The aim is to find the biaxial strain in its plane at which the film height of WMoS4 (single layer) reaches 3.106 Å, to within 0.004 Å. This is answered with PBEsol calculations in GPAW 26.7.0. The available runs are restricted to 0, +1, +2 and +4 %.

Run one is made at +4 % and gives 3.044 Å. Next is +2 %, which gives 3.084 Å. It was chosen because the first run, at an extreme of the range, gave a value below the target, so only one side of the range was left to search. On a linear estimate from the two most recent runs, the target lies near +0.9 %. A run at +1 %, the nearest available setting, gives 3.105 Å. With this the target of 3.106 Å is met to within tolerance, and no further runs are needed.